AlGa2In3As3P3 (P31m): finding the biaxial strain in the (0001) plane that gives the wanted band gap

We look for the biaxial strain in the (0001) plane at which the band gap of AlGa2In3As3P3 (P31m) reaches 0.37 eV, within 0.01 eV, and answer this with r2SCAN+D3(BJ) calculations in the unnamed code. We relax the crystal structures with PBE before these calculations. We restrict the search to -1, -0.5, 0, +0.5 and +1 %, since the setup allows runs at these settings only.

We begin with a run at 0 %, which gives 0.33 eV.

We are below the target, but one result cannot show the direction. A second run at -1 % gives 0.37 eV. The result matches 0.37 eV within the tolerance, and the search stops after two runs.